The question is this. At which biaxial strain in the (110) plane does the mean nearest-neighbour distance of NaCl (rock salt) reach 2.8156 Å, within 0.0005 Å? We answer it with calculations using PET-OMAD-S in UPET. Not every setting can be computed. The runs are limited to 0, +0.75, +1.5 and +2.25 %.

A first calculation at +1.5 % gives 2.8118 Å. Here the result is too low. Since stretching a crystal usually moves its atoms apart, we can tell where to look rather than guess. The next run uses +2.25 %, and it yields 2.8158 Å. That value is near enough to the target, so we stop after two runs. Between the runs, an interpolation places exactly 2.8156 Å at about +2.213 %.